The aim of this series of runs is to find the pressure at which the lattice parameter c of ZrHf3 (Pmm2) reaches 5.394 Å, within 0.001 Å. Each run is an LDA calculation in SIESTA 5.4.2. Runs can be carried out at 0, 0.5, 1 and 2 GPa and at no other settings.

A first calculation at 0.5 GPa returns 5.401 Å. The value so far was too high, and since pressure usually shortens the lattice parameters, the search moved to 2 GPa, which gave 5.379 Å. A linear estimate from the last two runs places the target near 0.98 GPa, so the next run is made at the nearest available setting, 1 GPa. It yields 5.394 Å. The target is reached at 1 GPa, with 5.394 Å. This took three runs in all.